The aim is to find, among 12 crystals that contain phosphorus, one with a band gap of 2.2 eV ± 0.3 eV. Candidates are calculated one by one with PBE0 in the unnamed code. Relaxation of the structures was done earlier with PBEsol, not with the method used here.

We already have the mean atomic mass for every candidate, as follows.

| candidate | structure | mean atomic mass (u) |
|---|---|---|
| Al6Sb3As2P | P3m1 | 59 |
| Al5GaP6 | Pmm2 | 33 |
| Sr3P2O8 | R-3m | 35 |
| KCd4P3 | R-3m | 73 |
| Al4SbAs2P | Cm | 51 |
| AlIn4Sb2P3 | R3m | 82 |
| AlInAsP | Pm | 62 |
| GaIn6P7 | R3m | 70 |
| Nb2AsP | Pc | 73 |
| Al2AsP | Pm | 40 |
| ScPO4 | I-4 | 23 |
| AlGaInP3 | Imm2 | 51 |

The choice is guided by earlier results for crystals that contain phosphorus. In these, the band gap is mostly smaller where the mean atomic mass is higher.

We start with ScPO4, which gives 7.5 eV. The result exceeds the target. We move to Al6Sb3As2P, with a higher mean atomic mass of 59 u, and get 1.7 eV. This is too low. A crystal with a lower mean atomic mass is next: Al4SbAs2P, with 51 u. It gives 2.2 eV. This is the crystal sought. The search ends after three runs.